Tuning the minimum direct gap of TlCl (rock salt) by biaxial strain in the (110) plane

We looked for the biaxial strain in the (110) plane at which TlCl (rock salt) has a minimum direct gap of 2.086 eV, to within 0.008 eV, using PBEsol in Elk 10.4.9. Calculations could be set up at -2, -1, 0, +1 and +2 % and at no other settings.

The search began at −2 %. The result was 1.978 eV. After the first run at the end of the range gave too low a value, the only settings left were on one side of it. We ran 0 % next. The result was 2.090 eV. The value was within the tolerance, so we stopped after two runs.